Here we have 12 crystals of two elements. We want one whose density is 9.5 g/cm³, give or take 0.3 g/cm³. The runs use N12 in VASP, one candidate at a time. The mean atomic mass is already known for every candidate. The table lists it.

```
candidate    structure  mean atomic mass (u)
Nb2Mo3          I4/mmm                  94.7
GaAs          wurtzite                  72.3
VO2             rutile                  27.6
In2Co           I4/mcm                  96.2
BaS2              Immm                  67.2
InN        zinc blende                  64.4
In2Rh           I4/mcm                 110.8
In2Ir           I4/mcm                 140.6
InAs       zinc blende                  94.9
AuRh            P4/mmm                 149.9
ZrO2              Pbcn                  41.1
SrO          rock salt                  51.8
```

Earlier results for crystals of two elements show a pattern. Those with a higher mean atomic mass mostly have a higher density. We use this to choose the next candidate.

The search begins with VO2, which gives 4.8 g/cm³.

Too low. We need a higher mean atomic mass, so we take GaAs (72.3 u). It gives 5.3 g/cm³.

The value is below the target. Next comes In2Rh, whose mean atomic mass is higher at 110.8 u. The result is 9.4 g/cm³.

With this crystal the search is complete.